Using HSE06@PBE in GPAW 26.7.0, we look for the biaxial strain in the (0001) plane that brings the band gap of MoTeS (R3m) to 0.698 eV, within 0.005 eV. The structures used here come from an earlier relaxation with PBE+D3(BJ), not with the method of the present calculations. The set of allowed settings is limited to 0, +1.2, +2.4 and +3.6 %.

At +2.4 %, the first run gives a value of 0.688 eV.

That is too low. To find out which way to move, a second run at 0 % is needed. It gives 0.725 eV.

Following a straight line through the last two points, the target should lie near +1.8 %. So the next run is at +1.2 %, the closest setting, and gives 0.701 eV.

Since this is close enough to 0.698 eV, the search is complete.

For reference, the following table collects every run from this section in the order they were made.

| strain (%) | band gap (eV) |
|---|---|
| 2.4 | 0.688 |
| 0 | 0.725 |
| 1.2 | 0.701 |